This search determined the strain along [1-100] under uniaxial stress at which the band gap of Ba2PCl (R-3m) equalled 2.45 eV within 0.01 eV, using GLLB-SC in GPAW. The crystal structures had been relaxed beforehand with LDA. The available settings were limited to 0, +1.5, +3 and +4.5 %, and no runs were made at other values.

At 0 %, the starting point, the result was 2.57 eV. At the outermost setting, the first run had returned a value above the target. The search continued on the one remaining side with +3 %, which gave 2.48 eV.

A linear estimate from the last two runs gave about +4.0 %, and the calculation was therefore made at +4.5 %, the nearest setting, yielding 2.45 eV. This was within the tolerance, and the search ended.